Looking through crystals that contain silver for a set value of elastic constant C13

This search goes through 12 crystals that contain silver one at a time, calculating the elastic constant C13 with PET-MAD-S 1.6 in UPET 0.3.1, until one reaches 83 GPa within 1 GPa.

The table below gives the formation energy of every candidate, taken from earlier calculations.

\begin{tabular}{lr}
\hline
candidate & formation energy (eV/atom) \\
\hline
Cu2AgAsSe4 (I-42m) & -0.1713 \\
In4CuAg (I422) & -0.0076 \\
Zn2AlAgS4 (I-42m) & -0.9666 \\
Al3CuAg (P3m1) & -0.0499 \\
Zn2In3Ag3 (P-6m2) & 0.0327 \\
Ag4AsF (R-3m) & -0.2699 \\
AlGaAg2Se4 (I-4) & -0.6428 \\
BaGaAgF6 (P312) & -2.9712 \\
AgAuSn (R3m) & 0.0868 \\
KAgBr2 (P-3m1) & -1.2766 \\
NaAgBrCl (R3m) & -1.2966 \\
YGaAg2H8 (I-4) & 0.0249 \\
\hline
\end{tabular}

The choice is steered by earlier results for crystals that contain silver, in which formation energy and elastic constant C13 mostly rise together, a higher formation energy going with a higher elastic constant C13. We begin with Zn2In3Ag3. Its elastic constant C13 is calculated as 54 GPa. As the result is below the target, the next candidate should have a higher formation energy. AgAuSn, at 0.0868 eV/atom, comes out at 83 GPa. This is within tolerance, so the answer is AgAuSn, with 83 GPa against a target of 83 GPa. In all, two runs were needed.